Calculations with PBEsol in VASP 6.6.1 determine at which biaxial strain in the (001) plane the density of CsCl (CsCl type) comes to 4.192 g/cm³ within 0.009 g/cm³. The available settings are limited to -1.5, -0.75, 0, +0.75 and +1.5 %.

The first run, at 0 %, gives 4.143 g/cm³. The current value is too low. Since stretching a crystal usually lowers its density, the next run uses −1.5 % and gives 4.237 g/cm³. A linear estimate from the last two runs places the target near −0.78 %. We run the closest available setting, −0.75 %, and obtain 4.190 g/cm³. The result meets the target of 4.192 g/cm³ within the tolerance, so the search stops after three runs.

The next table records the complete sequence of runs described in this section, in the order in which we made them.

```
strain (%),density (g/cm³)
0,4.143
-1.5,4.237
-0.75,4.190
```